Goal: find among 11 selenium-doped crystals that contain sulfur a crystal whose substitution energy is -0.388 eV, within 0.030 eV. Each candidate was calculated separately with r2SCAN in VASP.

Each candidate's change in volume per atom had been calculated earlier. These values are given below.

```json
[
  {"candidate": "CdZnS2", "crystal structure": "P3m1", "defect": "Se-doped, cell of 36 atoms", "change in volume (%)": 0.8},
  {"candidate": "KCu4S3", "crystal structure": "P4/mmm", "defect": "Se-doped, cell of 32 atoms", "change in volume (%)": 1.0},
  {"candidate": "ZrSiS", "crystal structure": "P4/nmm", "defect": "Se-doped, cell of 24 atoms", "change in volume (%)": 1.2},
  {"candidate": "Nb2CS", "crystal structure": "P6_3/mmc", "defect": "Se-doped, cell of 32 atoms", "change in volume (%)": 0.9},
  {"candidate": "ZnGaPS", "crystal structure": "R3m", "defect": "Se-doped, cell of 28 atoms", "change in volume (%)": 1.0},
  {"candidate": "TaSnS2", "crystal structure": "P6_3/mmc", "defect": "Se-doped, cell of 32 atoms", "change in volume (%)": 0.8},
  {"candidate": "CdHgS2", "crystal structure": "R3m", "defect": "Se-doped, cell of 28 atoms", "change in volume (%)": 0.9},
  {"candidate": "MgZn5Te3S3", "crystal structure": "P3m1", "defect": "Se-doped, cell of 36 atoms", "change in volume (%)": 0.7},
  {"candidate": "Hg3S2Cl2", "crystal structure": "I2_13", "defect": "Se-doped, cell of 28 atoms", "change in volume (%)": 0.6},
  {"candidate": "Cd5Te4S", "crystal structure": "R3m", "defect": "Se-doped, cell of 30 atoms", "change in volume (%)": -1.3},
  {"candidate": "KS", "crystal structure": "P-62m", "defect": "Se-doped, cell of 36 atoms", "change in volume (%)": 0.8}
]
```

Among selenium-doped crystals that contain sulfur, a larger change in volume per atom had mostly gone with a higher substitution energy in earlier results, and we chose candidates accordingly. First calculated was Se-doped Hg3S2Cl2, with a substitution energy of -0.098 eV. Too high. The next candidate, Se-doped Cd5Te4S, had a smaller change in volume per atom of -1.3 % and came out at -0.377 eV. This was the crystal we were looking for, so the search ended after two runs.